# The minimum optical phonon frequency of crystals of space group I-42m: locating a crystal with a wanted value

The task is to find which of 12 crystals of space group I-42m has a minimum optical phonon frequency of 30 cm⁻¹, within 2 cm⁻¹. For this, the minimum optical phonon frequency of one candidate after another is calculated with PET-OMat-S+D3(BJ), using UPET 0.3.1.

The table below gives the volume per atom for each candidate, as obtained in earlier calculations.

| candidate | volume per atom (Å³) |
|---|---|
| CdCu2GeTe4 | 28.159 |
| CdCu2SnSe4 | 24.259 |
| LiGa2AgS4 | 20.184 |
| MgCu2GeTe4 | 27.834 |
| CdCu2SnS4 | 20.831 |
| CdCu2SnTe4 | 29.639 |
| TlAgHg2Te4 | 34.969 |
| AlAgHg2Te4 | 32.484 |
| Ga2CdGeAs4 | 24.125 |
| ZnCu2GeTe4 | 26.734 |
| Ga4Sb2AsP | 25.056 |
| Ga2CdPbAs4 | 26.222 |

Earlier results for crystals of space group I-42m show that those with a larger volume per atom mostly have a lower minimum optical phonon frequency. This is used to guide the choice of the next candidate.

The calculation is first made for Ga2CdGeAs4, giving 43 cm⁻¹. A larger volume per atom should bring the value down, so CdCu2GeTe4 is chosen, with 28.159 Å³. Its result is 31 cm⁻¹. Since the result is close enough to the target, 30 cm⁻¹, this crystal is taken as the answer.